**Biaxial strain in the (001) plane required for a target density in Ti2WMoCN (Imm2)**

The question is which biaxial strain in the (001) plane brings the density of Ti2WMoCN (Imm2) to 8.702 g/cm³, within 0.005 g/cm³. Calculations with optB88-vdW in CP2K 2026.2 answer it. The available settings are limited to 0, +0.5, +1 and +1.5 %.

First run, at 0 %: 8.773 g/cm³. Current result: too high. Because stretching a crystal usually lowers its density, the search moves to +0.5 %. Result: 8.736 g/cm³. From a straight line through the two latest results, the target is expected near +0.96 %. At +1 %, the nearest setting available, the result is 8.704 g/cm³. This meets the target of 8.702 g/cm³ within tolerance, so no further runs are needed.